The target is a density of 3.5 g/cm³, with a tolerance of 0.3 g/cm³. The candidates are 10 crystals of space group P4/mmm. The density comes from LDA calculations in VASP 6.6.1, one crystal at a time.

Known values of mean atomic mass for the candidates:

| candidate | mean atomic mass (u) |
|---|---|
| TiNi | 53 |
| LiY | 48 |
| PdTc | 102 |
| NbRh | 98 |
| AuTc | 147 |
| TiO | 32 |
| CdPbS2 | 96 |
| ZrB | 51 |
| Al2Cu | 39 |
| TiNb | 70 |

For crystals of space group P4/mmm, the mean atomic mass and the density mostly rise together. Earlier results show this. The choice of the next candidate follows it.

The first run is for CdPbS2. Its density is 7.2 g/cm³.

Above the target. The search turns to TiNb, whose mean atomic mass is 70 u, a lower value. Its result is 7.0 g/cm³.

This is too high. A crystal with a lower mean atomic mass is next: Al2Cu, with 39 u. It gives 4.2 g/cm³.

Too high. TiO is chosen next for its lower mean atomic mass of 32 u. The result is 3.5 g/cm³.

TiO gives 3.5 g/cm³, which matches 3.5 g/cm³ within the tolerance. The search used four runs.